At which strain along [001] under uniaxial stress does the transverse strain of AlRu (CsCl type) reach -0.41 %, within 0.08 %? Calculations with PBE in CP2K answer this question. Only the following settings are available for the runs: -2.4, -1.2, +1.2 and +2.4 %.

The first run, at -1.2 %, gives 0.38 %. It is known that a crystal that is stretched in one direction usually shrinks across it. As the current value is too high, the next setting is +2.4 %, and it gives -0.73 %. The last two runs, joined by a straight line, point to about +1.4 %. Taking the nearest setting, +1.2 %, gives -0.37 %. This lies within the tolerance, and the search ends here.